### Tuning the mean nearest-neighbour distance of WSi2 (I4/mmm) by thickness of a film with (100) faces

The task in this entry is to find the thickness of a film with (100) faces at which the mean nearest-neighbour distance of WSi2 (I4/mmm) comes to 2.558 Å, with a tolerance of 0.001 Å. I use MACE-MPA-0 in MACE 0.3.16. Only the settings 4.8, 6.5, 8.1 and 9.7 Å are open to calculation.

The run at 4.8 Å comes first and gives 2.538 Å.

The first run used a setting at one end of the available range, and its result was too low. Only the settings on one side of it are left, so I run 8.1 Å next. It gives 2.552 Å.

That moved toward the target without reaching it. I continue in the same direction to 9.7 Å and get 2.558 Å.

This result lies close enough to 2.558 Å, and the search ends after three runs.